Among 13 films with (001) faces that contain tungsten, we look for one whose density of states near the Fermi level lies within 0.02 states/eV per atom of 0.84 states/eV per atom. The calculations use CP2K 2026.2 at the PBE level, one candidate at a time. Values of mean nearest-neighbour distance from earlier calculations are available for all candidates:

| candidate | crystal structure | film | mean nearest-neighbour distance (Å) |
|---|---|---|---|
| W3Mo2Si10(001) | Fmmm | 11.4 Å | 2.5478 |
| Ta2W4Mo3(001) | – | 14 Å, Ta at the surface | 2.7229 |
| WSiAs(001) | – | 8 Å, As at the surface | 2.6423 |
| TaW2Si2Ge(001) | – | 12 Å, Ta at the surface | 2.6325 |
| TaW2(001) | Fmmm | 6.8 Å | 2.7599 |
| ReW2(001) | Fmmm | 19.9 Å | 2.6882 |
| TiW2Si2Ge(001) | – | 12 Å, Ti at the surface | 2.6238 |
| TiW2(001) | Fmmm | 13.3 Å | 2.6943 |
| W2Mo(001) | – | 14 Å, W at the surface | 2.6906 |
| NbW2(001) | I4/mmm | 19.4 Å | 2.7305 |
| Nb2W4Mo3(001) | – | 14 Å, Nb at the surface | 2.7294 |
| Ru2W4Mo3(001) | – | 14 Å, Ru at the surface | 2.6528 |
| V2WGe6(001) | C222 | 19.9 Å | 2.5679 |

The search draws on a trend seen in earlier results for films with (001) faces that contain tungsten, where a larger mean nearest-neighbour distance mostly comes with a higher density of states near the Fermi level.

The search starts with WSiAs(001). Its density of states near the Fermi level comes out at 0.72 states/eV per atom. The result lies below the target. We therefore move to a larger mean nearest-neighbour distance and try ReW2(001) (2.6882 Å), which gives 0.85 states/eV per atom. This is the crystal the search was looking for, so it ends here.